The target is a density of 4.4 g/cm³ for Si3Ge4Sn (Amm2), with a tolerance of 0.1 g/cm³. The setting varied is share of Si replaced by Pb. Each run is an r2SCAN calculation in the unnamed plane-wave code. Calculations can be run at 0, 33.3, 66.7 and 100 % and at no other settings.

At 66.7 %, the first result is 6.3 g/cm³. The value is above the target. A second run at 0 % is needed to find the direction. It gives 4.4 g/cm³. The search ends here, after two runs. The result is within the tolerance.